Our target is a transverse strain of 0.363 % for La3Al2FeO9 (P4/mmm), with a tolerance of 0.070 %. The quantity to vary is the strain along [001] under uniaxial stress. Calculations are done with PBE in VASP. Only the settings -3, -1.5, +1.5 and +3 % are available for the calculations.

Start with a run at +1.5 %. This gives -0.383 %. We have a value that is too low. It is known that a crystal that is stretched in one direction usually shrinks across it. That points the search toward -1.5 %. With -1.5 % we obtain 0.412 %. The tolerance is met. The search took two runs. Interpolation between the calculated points gives about -1.32 % for exactly 0.363 %.